# Finding the share of Al replaced by Ga that gives AlAs (rock salt) a chosen density

In this search, the setting that changes is the share of Al replaced by Ga, and the goal is a density of 4.70 g/cm³ for AlAs (rock salt), within 0.09 g/cm³. All runs use r2SCAN in the unnamed code. It helps to keep in mind that the calculations cover just 0, 25, 50, 75 and 100 %, and nothing beyond these settings.

The first run, at 50 %, gives 5.51 g/cm³. The value is above the target, but from one run we cannot yet tell which way the setting should change. A second run at 75 % gives 5.94 g/cm³. A straight line through the last two runs reaches the target at about 3 %. The nearest available setting is 0 %, which gives 4.66 g/cm³. This is close enough to the target of 4.70 g/cm³, so the search stops after three runs.